## Candidates among films with (100) faces for a set ionisation energy

HSEsol calculations in VASP 6.6.1 are run on 11 films with (100) faces, one at a time, until one shows an ionisation energy of 7.77 eV within 0.10 eV. All structures were taken from an earlier relaxation with PBE. Known band gaps from earlier calculations, one per candidate:

```
candidate        crystal structure                    film  band gap (eV)
TiSiO4(100)                 Pmn2_1                   8.5 Å          3.743
Ga4InAs5(100)                 Imm2                   6.2 Å          0.925
AlGa2Sb3(100)                 Imm2                   6.6 Å          0.677
ZrTiO4(100)                  I-4m2                   5.9 Å          4.109
AuPS4(100)                     I-4                   9.8 Å          1.378
ZrGeO4(100)                  I-4m2                   5.8 Å          4.082
CuBiSCl2(100)                 Cmcm                   8.0 Å          1.971
Na2ZnHgSb2(100)                  –  9 Å, Hg at the surface          0.229
In2SbAs(100)                Pmn2_1                   6.8 Å          0.881
HfNF(100)                   Pmn2_1                   6.6 Å          3.231
SnPb4SeS4(100)                I4mm                   8.5 Å          1.725
```

The choice follows a trend from earlier results for films with (100) faces: where the band gap is larger, the ionisation energy is mostly higher as well. The first calculation, for AuPS4(100), gives an ionisation energy of 6.59 eV. Since the value falls short of the target, we pick HfNF(100), with a larger band gap of 3.231 eV. Its result is 5.64 eV. Contrary to what its band gap suggests, the value for HfNF(100) moved away from the target. Factors other than the band gap matter, and the search goes on. To raise the value, the next choice has a larger band gap: ZrTiO4(100), with 4.109 eV, giving 7.77 eV. With this result, the crystal fits the target of 7.77 eV, and no further candidates are needed. The search took three runs.